# Looking among crystals that contain carbon for a given elastic constant C33

Aim: find which of 14 crystals that contain carbon reaches an elastic constant C33 of 402.4 GPa, give or take 20.0 GPa. Method MACE-MPA-0, program MACE 0.3.16, one crystal at a time. From earlier calculations I already have the formation energy of each candidate:

```
candidate,formation energy (eV/atom)
HfSi4C5 (R3m),-0.114
Zr2HfCN2 (I4/mmm),-1.555
Ta2VMoC2 (P3m1),-0.464
NbMoC (P4/nmm),-0.408
TiNb4CN4 (P3m1),-0.946
Si6Ge3SnC4 (R3m),0.110
MgPbSeC (R3m),0.496
TaNbC2 (P4/mmm),-0.592
Ga2CO (P3m1),-0.509
Nb5C2N3 (R-3m),-0.799
Cd6PtRuC2 (P4/mmm),0.921
Zr2Hf3CN4 (R3m),-1.652
HfTaNb2C4 (P4/mmm),-0.713
Ta3Nb3P4C2 (P-3m1),-0.529
```

For crystals that contain carbon, earlier results suggest that the elastic constant C33 is mostly lower where the formation energy is higher. I pick candidates on that basis. I start with TaNbC2: 707.6 GPa. Too high, so next a crystal with a higher formation energy: Si6Ge3SnC4, at 0.110 eV/atom. It gives 95.4 GPa. Taking the last two results as a straight line, the target lies at a formation energy near −0.242 eV/atom, so I calculate HfSi4C5 (−0.114 eV/atom) next: 362.2 GPa. Linear estimate: a formation energy of about −0.148 eV/atom. Among the remaining crystals NbMoC comes closest at −0.408 eV/atom. It gives 411.4 GPa. It matches 402.4 GPa within the tolerance, so this is the crystal I wanted.